This page tracks a search: what number of layers brings the ionisation energy of WS2 (P6_3/mmc) to 5.94 eV, to within 0.03 eV? The calculations use r2SCAN+rVV10 in VASP. The workflow accepts only 1, 2, 3 and 5 layers as settings, so the answer has to come from this list.

At 5 layers, the first calculation yields 5.31 eV. Our first run sits at an extreme setting, and its value comes out too low. Only settings on one side remain, so we try 3 layers next, which gives 5.40 eV. The direction is right but the step falls short. A run at 1 layer gives 5.92 eV. That is close enough to the target of 5.94 eV, and the search ends.

For reference, the next table shows each run from this page in the order in which it was made.

| layers | ionisation energy (eV) |
|---|---|
| 5 | 5.31 |
| 3 | 5.40 |
| 1 | 5.92 |